At which pressure does the volume per atom of ZrTiIr4 (F-43m) reach 15.741 Å³, within 0.050 Å³? This is determined by calculations with PET-OMAD-S in UPET. The available settings are limited to 0, 5, 10, 15 and 20 GPa.

Starting at 10 GPa, a value of 15.487 Å³ is found. Result so far: too low. It is known that pressure lowers the volume per atom. Accordingly, 0 GPa was run next and gave 16.041 Å³.

The linear estimate is about 5.4 GPa. Nearest setting: 5 GPa. Result: 15.751 Å³. This is within the tolerance, and the search ends.